Task: among 13 crystals of space group Pnnm, find one with a formation energy of -0.58 eV/atom to within 0.08 eV/atom. Candidates are calculated one after another with PBE+U in VASP 6.6.1.

For guidance, the mean atomic mass of each candidate, already known:

| candidate | mean atomic mass (u) |
|---|---|
| Gd4Se3N2 | 99.3 |
| Gd3In2As4 | 111.2 |
| K2Fe6O7 | 35.0 |
| Na4Al2CoO6 | 23.1 |
| Fe2Co3O6 | 35.0 |
| Li4MnB2O6 | 15.4 |
| Mn2FeB2O6 | 25.8 |
| Sr2GdAu2 | 145.3 |
| GdZrBi4 | 180.7 |
| Cs3TmFe2O6 | 64.6 |
| NaCoS2O8 | 22.8 |
| EuW4Si2 | 134.8 |
| GdHo2Al2 | 108.2 |

The choice is guided by earlier results for crystals of space group Pnnm, where a higher mean atomic mass mostly came with a higher formation energy.

The first run is Mn2FeB2O6, giving -2.35 eV/atom. That falls short. Trying a higher mean atomic mass with Sr2GdAu2 (145.3 u) gives -0.61 eV/atom. Good enough. Sr2GdAu2 comes out at -0.61 eV/atom, so we stop here after two runs.